Calculations with r2SCAN+D3(BJ) in the unnamed plane-wave code are used, one candidate at a time, to find which of 8 point defects in crystals that contain tellurium has a change in volume per atom of -1.73 % to within 0.10 %. From earlier calculations, the distance to the site's neighbours is available for every candidate. These values appear in the table that follows.

| candidate | crystal structure | defect | mean distance to neighbours (Å) |
|---|---|---|---|
| CdHg3Te4 | Pmm2 | Ga-doped, cell of 32 atoms | 2.6789 |
| GeBiTe3 | P-31m | P-doped, cell of 30 atoms | 2.3038 |
| Bi2Sb2Te3Se3 | R3m | Br-doped, cell of 40 atoms | 3.0104 |
| Bi2Sb4Te9 | Cm | Br-doped, cell of 30 atoms | 3.2621 |
| Zr2HfTe2Se2S2 | C2 | Ta-doped, cell of 27 atoms | 2.6317 |
| YSiTe3 | P-31m | Cl-doped, cell of 30 atoms | 2.6710 |
| NbTe2 | CdI2 type | 25% Bi | 2.9953 |
| Sb8Te3 | C2/m | I-doped, cell of 33 atoms | 3.3140 |

Among point defects in crystals that contain tellurium, a larger distance to the site's neighbours has mostly gone with a larger change in volume per atom in earlier results, and the choice of candidates follows this.

First, P-doped GeBiTe3 is calculated, giving a change in volume per atom of -3.20 %. To bring the value up, the next candidate is Cl-doped YSiTe3, whose distance to the site's neighbours is larger at 2.6710 Å. The result is -1.23 %. A straight line through the last two results puts the target at a distance to the site's neighbours of about 2.5778 Å. Of the candidates left, Ta-doped Zr2HfTe2Se2S2 comes nearest at 2.6317 Å, and it gives -2.00 %. After three runs, the search ends without a match. Going by the results so far and the rule that guided the search, the wanted crystal should have a distance to the site's neighbours between 2.6317 Å and 2.6710 Å, yet none of the untried candidates falls in that range. The closest result was that of Ta-doped Zr2HfTe2Se2S2, with -2.00 %.